The question is at which volume per atom the band gap of Ge (diamond) comes to 0.26 eV to within 0.04 eV. It is answered by calculations with RPBE+D4 in the unnamed code. Calculations can be carried out at the following settings only: 21.281, 22.186, 22.639 and 23.092 Å³.

An initial run at 22.639 Å³ returns 0.14 eV. This is too low. As the direction is not yet known, a second run is made at 23.092 Å³, giving 0.00 eV. On a linear estimate the target lies at about 22.25 Å³. Of the settings available, 22.186 Å³ is nearest. It gives 0.32 eV. The search ends without a match. Settings 22.186 Å³ and 22.639 Å³ are adjacent, and their results bracket the target of 0.26 eV, yet both fall outside the tolerance. The closest is 22.186 Å³, giving 0.32 eV. Linear interpolation between them places the target at about 22.34 Å³.